**A search among crystals that contain hydrogen for a given minimum direct gap**

The search covers 10 crystals that contain hydrogen. The goal is a minimum direct gap of 5.432 eV, within 0.100 eV. Each candidate is calculated in turn with HSE06@PBE in GPAW. The structures were not relaxed with the method used here. They were relaxed with PBE+D3(BJ) first. For all candidates the mean atomic mass is known in advance.

```
candidate            mean atomic mass (u)
AlHO2 (Pmn2_1)                      15.00
LiH2N (P4_2/ncm)                     5.74
Cs3HI2 (P4/mmm)                    108.92
MgZnH4O4 (C2/m)                     15.77
Cs2CaH2Cl2 (P4/mmm)                 54.12
LiHO (P4/nmm)                        7.98
CdPtH6 (R-3m)                       39.19
AgPH2O2 (C2/m)                      28.81
H2O (I4_1/amd)                       6.00
SrHBr (P4/nmm)                      56.18
```

The candidates are crystals that contain hydrogen. In earlier results for such crystals, a higher mean atomic mass mostly went with a smaller minimum direct gap. This rule guides the search. Cs2CaH2Cl2 goes first and gives 5.080 eV. The result is below the target, so a crystal with a lower mean atomic mass comes next. This is CdPtH6, with 39.19 u. Its result is 4.301 eV. The result for CdPtH6 moved away from the target, against the rule of thumb. So the mean atomic mass is not all that counts. The search goes on. Since the value is too low, LiHO follows, its mean atomic mass being lower at 7.98 u. It yields 6.149 eV. Joining the last two results with a straight line gives a target mean atomic mass of about 20.09 u. Next is MgZnH4O4, the closest left at 15.77 u. It gives 5.370 eV. This crystal matches the target. The search ends after four runs.